We searched for the biaxial strain in the (0001) plane that brought the density of Ca3BBr3N2 (R32) to 2.844 g/cm³, to within 0.006 g/cm³, using PET-MAD-S 1.6 calculations in UPET 0.3.1. Only a fixed set of settings was available for the simulations: 0, +1, +2 and +3 %.

Starting at 0 %, the calculation returned 2.958 g/cm³. The value so far was too high. Since stretching a crystal usually lowers its density, the next run used +1 %, which gave 2.920 g/cm³. A straight line through the last two runs reached the target at about +3.0 %. The nearest available setting was +3 %, which gave 2.842 g/cm³. The value was within the tolerance of the target, which ended the search after three runs.